## Finding the biaxial strain in the (0001) plane for a set maximum zone-centre phonon frequency without LO shift in Mg2CdAsP (P3m1)

Runs with SevenNet-l3i5 in SevenNet determine the biaxial strain in the (0001) plane at which Mg2CdAsP (P3m1) has a maximum zone-centre phonon frequency without LO shift of 273.66 cm⁻¹, within 2.00 cm⁻¹. Runs are possible at -1.2, 0, +1.2 and +2.4 % only.

Starting at 0 %, the calculation gives 286.83 cm⁻¹.

The value is too high, and a single run gives no direction, so the next run uses +2.4 %. It yields 258.21 cm⁻¹.

The last two runs, joined by a straight line, point to about +1.1 %. The search takes +1.2 %, the nearest available, and obtains 272.42 cm⁻¹.

With this result inside the tolerance, the search concludes after three runs.